This entry searches 10 crystals of space group P3m1 for a minimum direct gap of 2.35 eV, allowing a deviation of 0.08 eV. Each candidate is calculated separately with HSE06 in the unnamed plane-wave code. Before these calculations, the structures were relaxed with a different method, PBEsol. The following table gives the mean atomic mass of every candidate, which is available beforehand:

```
candidate,mean atomic mass (u)
YScAlN3,33.81
Al2GaSb3,81.49
Mg2Cd2TeS3,62.15
Si2Ge,42.93
ScAlAsN,40.22
SiGe3,61.49
HgCdSe2,117.74
Cd3Hg3Te4Se2,133.95
In2CS,68.43
MgZn3O4,35.56
```

Earlier results for crystals of space group P3m1 show that those with a higher mean atomic mass mostly have a smaller minimum direct gap. This guides the choice of candidates. The first calculation concerns MgZn3O4, and the result is 2.88 eV. As the result exceeds the target, the next candidate should have a higher mean atomic mass. SiGe3, with 61.49 u, gives 0.71 eV. On a linear estimate from the two most recent results, the target corresponds to a mean atomic mass near 41.89 u. The closest remaining candidate is Si2Ge, at 42.93 u. Its result is 1.91 eV. As the result falls short of the target, the next candidate should have a lower mean atomic mass. ScAlAsN, with 40.22 u, gives 2.38 eV. This crystal is the one sought, and the search concludes after four runs.